## Finding the biaxial strain in the (001) plane at which Ag3Sn (Pmmn) reaches a chosen in-plane stress

Suppose we need Ag3Sn (Pmmn) with an in-plane stress of -0.90 GPa, within 0.10 GPa. Which biaxial strain in the (001) plane achieves this? Calculations with PBE in VASP will tell. Calculations are available only at the following settings: -1.5, -0.75, +0.75 and +1.5 %.

We begin at +1.5 % and obtain 1.27 GPa.
Recall that more stretching needs more tensile stress. The value so far being too high, the next run takes +0.75 %, and the result is 0.63 GPa.
From a linear estimate based on the last two results, the target lies near -1.04 %. At -0.75 %, the closest setting, the result is -0.48 GPa.
Fitting a straight line to the last two results puts the target at roughly -1.32 %. Running at -1.5 %, the nearest setting, gives -0.90 GPa.
Since this result is within the tolerance of the target, no further run is needed.